Picking a crystal by its volume per atom: a look at crystals of two elements

The search is for one of 11 crystals of two elements with a volume per atom of 12.871 Å³, give or take 0.600 Å³. Each candidate is calculated in turn with GFN1-xTB in tblite.

Each candidate's mean atomic mass is known in advance, as the table shows:

\begin{tabular}{lrr}
\hline
candidate & structure & mean atomic mass (u) \\
\hline
Ti2O & CdI2 type & 37 \\
SiGe4 & C2/m & 64 \\
Si3N4 & P31c & 20 \\
SiSn & P6\_3/mmc & 73 \\
Ge7C5 & R3 & 47 \\
Si2Sn & I4\_1/amd & 58 \\
AgBr & rock salt & 94 \\
GeSn & P3m1 & 96 \\
RhRu11 & Amm2 & 101 \\
SiGe7 & P-43m & 67 \\
SiC & Pm & 20 \\
\hline
\end{tabular}

The choice is guided by a pattern seen earlier in crystals of two elements. Those whose mean atomic mass is higher mostly have a larger volume per atom. Si2Sn goes first, and its volume per atom comes out at 25.013 Å³. That is too high, so the next pick has a lower mean atomic mass: Si3N4, at 20 u. It gives 11.430 Å³. Since the value falls short, we look for a higher mean atomic mass and choose Ti2O, with 37 u. Its result is 12.526 Å³. That settles it: this crystal is the one we were after.